The task is to find, among 9 crystals that contain sulfur, one with a density of 4.5 g/cm³, to within 0.1 g/cm³. Each candidate needs its own SOGGA11 calculation in VASP 6.6.1. Here is the known mean atomic mass of each candidate.

| candidate | structure | mean atomic mass (u) |
|---|---|---|
| Cu3PS4 | P-43m | 43.73 |
| Cu6BiPS8 | F-43m | 54.86 |
| Cu3BiS4 | P-43m | 65.98 |
| Mg2AlAgS4 | I-4 | 38.96 |
| ZnCu2GeSe2S2 | Fmm2 | 60.90 |
| Hf3SnS8 | P2 | 75.89 |
| GeS2 | rutile | 45.58 |
| Mg2AlAgS4 | I-42m | 38.96 |
| Mg2AlAgS4 | Aem2 | 38.96 |

Among crystals that contain sulfur, those with a higher mean atomic mass mostly have a higher density in earlier results, and this guides our choice. The search begins with Mg2AlAgS4 (I-42m). The calculation yields a density of 2.9 g/cm³. Since the value falls short of the target, ZnCu2GeSe2S2 comes next, with a higher mean atomic mass of 60.90 u. It gives 5.0 g/cm³. Joining the last two results by a straight line, you expect the target at a mean atomic mass of about 55.68 u. You pick Cu6BiPS8, at 54.86 u, and get 4.8 g/cm³. A straight line through the two latest results reaches the target at a mean atomic mass of about 45.80 u. The best match left is GeS2 (45.58 u), and it yields 3.7 g/cm³. The search ends here without a match. The results so far and the rule that guides the search place the mean atomic mass of the wanted crystal between 45.58 u and 54.86 u, but none of the untried candidates lies in that range. The closest result is that of Cu6BiPS8, at 4.8 g/cm³.